### Setting the lattice parameter a of Cu2Ge (P4/nmm) by share of Ge replaced by Si

Calculations with PBEsol in GPAW were run to find the share of Ge replaced by Si that brings the lattice parameter a of Cu2Ge (P4/nmm) to 3.668 Å, within 0.004 Å. Only the following settings are available for the runs: 0, 25, 50, 75 and 100 %.

At 0 %, the first run gives 3.689 Å. A value that is too high, from a first run at an extreme setting, leaves settings on one side only. Next in line was 25 %, which gave 3.669 Å. Since the result falls within the tolerance of the target, the search ends.